For NiMo6S8 (R-3), we seek the pressure that brings the lattice parameter c to 10.257 Å, allowing a deviation of 0.004 Å. The values come from VASP 6.6.1 calculations with PBEsol. Calculations are available at 0, 4, 8 and 12 GPa and at no other settings.

Starting at 0 GPa gives a value of 10.315 Å. So far the result is too high. It is known that pressure usually shortens the lattice parameters, and this points the search toward 8 GPa. The value there is 10.254 Å. Since this falls within the tolerance, the search is complete.